Calculations with revPBE in SIESTA, one candidate at a time, are used to find which of 11 crystals of the CsCl type has a maximum zone-centre phonon frequency without LO shift of 333 cm⁻¹, allowing 3 cm⁻¹.

The table below gathers the mean nearest-neighbour distance of each candidate, taken from earlier calculations.

```
candidate,mean nearest-neighbour distance (Å)
HfRu,2.83
TiPt,2.77
IrRu,2.69
ZrRu,2.85
AlCo,2.48
TiRu,2.68
AlAg,2.83
TiNi,2.62
RuSi,2.55
NbV,2.76
TaNb,2.88
```

Past results for crystals of the CsCl type suggest that a larger mean nearest-neighbour distance mostly comes with a lower maximum zone-centre phonon frequency without LO shift. The search leans on that tendency when picking candidates.

The search starts with IrRu, which gives 147 cm⁻¹.

The value lies below the target. A smaller mean nearest-neighbour distance is needed, and AlCo, with 2.48 Å, gives 332 cm⁻¹.

This is within the tolerance of the target value, so this crystal is the answer.